The task is to find the strain along [001] under uniaxial stress at which ScTaPb2O6 (Pmm2) has a mean nearest-neighbour distance of 2.058 Å, within 0.001 Å. Calculations with PBE, run in VASP, provide the answer. The available runs cover -2, -1, 0, +1 and +2 % and nothing in between.

The search opens at 0 %, where the result is 2.061 Å. That is too high, and a single run does not show which way to go, so a second run follows at +1 %. It gives 2.058 Å. This result falls inside the tolerance, and the search stops here.